There are 10 crystals of space group Fm-3m that contain oxygen to choose from. We want one with an effective electron mass of 0.197 mₑ, give or take 0.010 mₑ. Each candidate is calculated in turn with PBE in GPAW. The crystal structures were relaxed beforehand with a different method, PBEsol. For each candidate, the minimum direct gap comes from earlier calculations. They are listed here.

| candidate | minimum direct gap (eV) |
|---|---|
| Sr2GaSbO6 | 1.116 |
| Mg2TaAlO6 | 1.697 |
| SrTi2PbO6 | 2.005 |
| YTaGe2O6 | 1.362 |
| CsLiTa2O6 | 2.136 |
| ZrTiGe2O6 | 1.727 |
| ScPb2BiO6 | 2.112 |
| TaPb2BiO6 | 0.816 |
| HfTiPb2O6 | 2.530 |
| Ba2ZrTiO6 | 2.393 |

For crystals of space group Fm-3m that contain oxygen, earlier results point one way. When the minimum direct gap is larger, the effective electron mass is mostly larger too. That helps decide which candidate to try. For Mg2TaAlO6, the first candidate, the effective electron mass is 0.314 mₑ. The result is above the target. We turn to a crystal with a smaller minimum direct gap: YTaGe2O6, at 1.362 eV. Its result is 0.290 mₑ. Too high. Sr2GaSbO6 has a smaller minimum direct gap, namely 1.116 eV, so it comes next. It gives 0.197 mₑ. This is the crystal the search was looking for.